# Setting the formation energy of Ta3Si2Ge4 (C222) by varying the share of Ta replaced by Hf

Our question concerns Ta3Si2Ge4 (C222): which share of Ta replaced by Hf yields a formation energy of -0.31 eV/atom within 0.01 eV/atom? We proceed by running PET-OMat-S calculations in UPET. Calculations are available only at 0, 33.3, 66.7 and 100 %, so the answer has to be one of these settings.

At 66.7 %, the starting point, the result is -0.38 eV/atom. The result lies below the target, and the direction is not yet known, so we add a run at 33.3 %. It gives -0.34 eV/atom. The linear estimate from the last two runs is about 8 %. The nearest setting we can use is 0 %, giving -0.29 eV/atom. The results for the adjacent settings 0 % and 33.3 % straddle -0.31 eV/atom, and neither is close enough. Of the two, 0 % is nearer, giving -0.29 eV/atom. Drawing a straight line between the two results, one would expect to reach the target at about 13 %.